This search looks for the strain along [11-20] under uniaxial stress at which the minimum direct gap of AlInAsP (P3m1) comes to 0.37 eV, within 0.01 eV, using PBEsol in ABINIT 10.8.3. All calculations use structures relaxed beforehand with PBE. Our setup supports runs at 0, +1.5, +3 and +4.5 % only.

At +3 %, the first calculation yields 0.43 eV.

The value lies above the target. A single run gives no direction, so we try +4.5 % next and obtain 0.37 eV. The result matches the target of 0.37 eV within the tolerance, and the search stops after two runs.